Locating a wanted longitudinal speed of sound among crystals that contain boron

Among 12 crystals that contain boron, one with a longitudinal speed of sound of 7.15 km/s within 0.20 km/s is the goal. We compute the longitudinal speed of sound candidate by candidate with PET-OMAD-S in UPET 0.3.1.

The following table gives the known mean atomic mass of all candidates.

| candidate | mean atomic mass (u) |
|---|---|
| Ga7BN8 (Pm) | 38.2 |
| Sc2TiB6 (R-3m) | 22.5 |
| Ta3B2 (P4/mbm) | 112.9 |
| Al2BP3 (P3m1) | 26.3 |
| Cr2B (I4/mcm) | 38.3 |
| LuY2B6 (R-3m) | 46.4 |
| InB7As3P5 (Cm) | 35.6 |
| CaGeBH (P3m1) | 31.1 |
| Sc6InSnB2 (Fm-3m) | 52.5 |
| AlIn2BAs4 (Cm) | 70.9 |
| B3PN2 (I-4m2) | 15.2 |
| B6Bi (R-3m) | 39.1 |

Earlier results for crystals that contain boron show that those with a higher mean atomic mass mostly have a lower longitudinal speed of sound, and this guides the choice of the next candidate.

We begin with Sc2TiB6 and obtain 10.80 km/s. Since the value is too high, the search moves to Sc6InSnB2, whose mean atomic mass is higher at 52.5 u. Its result is 5.97 km/s. A straight line through the last two results puts the target at a mean atomic mass of about 45.2 u. Of the candidates left, LuY2B6 comes nearest with 46.4 u, and it gives 7.32 km/s. With this result, the search has found the crystal it looks for.